## Target volume per atom for K2MnF4 (I4/mmm): scan of biaxial strain in the (001) plane

At which biaxial strain in the (001) plane does the volume per atom of K2MnF4 (I4/mmm) reach 16.64 Å³ within 0.02 Å³? Determined by calculations with SevenNet-l3i5+D3(BJ) in SevenNet. Only the settings -1, -0.5, 0, +0.5 and +1 % are available for runs.

Run 1 at 0 %: 16.86 Å³. As stretching a crystal usually gives it more volume, a value that is too high points to -1 %. That run gives 16.64 Å³. That matches 16.64 Å³ within tolerance, and the search stops here, after two runs.